At which thickness of a hydrogen-capped film with (111) faces does the ionisation energy of Ge (diamond) come to 4.622 eV, within 0.010 eV? Calculations with PBE+D3(BJ) in VASP 6.6.1 answer this. Structural relaxation was done separately, with PBEsol, prior to these calculations. The set of permitted settings is 6.6, 9.8, 13.1 and 16.4 Å. Runs outside this set are not possible.

Starting at 13.1 Å, the calculation gives 4.425 eV. The result is below the target. A second run at 6.6 Å is needed to see which way to go, and it gives 4.628 eV. This satisfies the tolerance, so no further runs are needed. Total: two runs.